## A target band gap among crystals that contain lutetium

Calculations with HSE06, run in VASP, are used here to find which of 10 crystals that contain lutetium has a band gap of 8.0 eV, within a tolerance of 0.2 eV, testing one candidate at a time. Before these calculations, each structure was relaxed with another method, r2SCAN. Each candidate comes with a known mean atomic mass, as listed here.

```
candidate           mean atomic mass (u)
CsLuTi2O6 (Amm2)                      50
LuYO3 (R-3c)                          62
Lu2Hf2O7 (Fd-3m)                      74
LuTe (WC type)                       151
LuPO4 (I4_1/amd)                      45
Lu2S3 (Pnma)                          89
LaLu2AlO6 (Pmn2_1)                    61
LaLuY2O6 (Pm)                         59
Lu2Zr2O7 (Fd-3m)                      59
LuInN2 (P4/mmm)                       79
```

Among crystals that contain lutetium, a higher mean atomic mass has mostly gone together with a smaller band gap in earlier results, and the search makes use of this. We start with LaLuY2O6. Its band gap is 5.4 eV. To bring the value up toward the target, we take LuPO4, with a lower mean atomic mass of 45 u. Its result is 8.0 eV. The calculation for LuPO4 gives 8.0 eV, close enough to 8.0 eV, and the search ends after two runs.